Searching crystals that contain gold for a target elastic constant C33

Which of 9 crystals that contain gold had an elastic constant C33 of 291.9 GPa, within 10.0 GPa? To find out, we calculated the elastic constant C33 of one candidate at a time, using PBEsol in Quantum ESPRESSO. Earlier calculations had given us the mean nearest-neighbour distance for each candidate. The table below lists them.

```
candidate  structure  mean nearest-neighbour distance (Å)
CuAuSn2        P-3m1                               2.6666
ScAuO2      P6_3/mmc                               2.0532
InAu2         I4/mmm                               2.8153
AlAuS2          R-3m                               2.3142
Ba2AuClO2       R-3m                               2.3996
GaAuO2          R-3m                               2.0182
GaAuS2          R-3m                               2.3179
CsAu3Se2       P-3m1                               2.6551
AuSn       NiAs type                               2.8133
```

Among crystals that contain gold, a larger mean nearest-neighbour distance had mostly gone together with a lower elastic constant C33 in earlier results. This pattern helped us decide which candidate to try.

The search started with AlAuS2. The calculation gave 352.1 GPa. This was too high, so next we chose a crystal with a larger mean nearest-neighbour distance: Ba2AuClO2, whose mean nearest-neighbour distance is 2.3996 Å. It gave 62.2 GPa. We drew a straight line through the last two results. It reached the target at a mean nearest-neighbour distance of about 2.3319 Å, so we took GaAuS2, the closest remaining candidate at 2.3179 Å. It gave 328.4 GPa. After three runs, the search ended without finding the crystal. The results, together with the rule we followed, put its mean nearest-neighbour distance between 2.3179 Å and 2.3996 Å. None of the remaining candidates lay in that window. The nearest value we obtained was 328.4 GPa, for GaAuS2.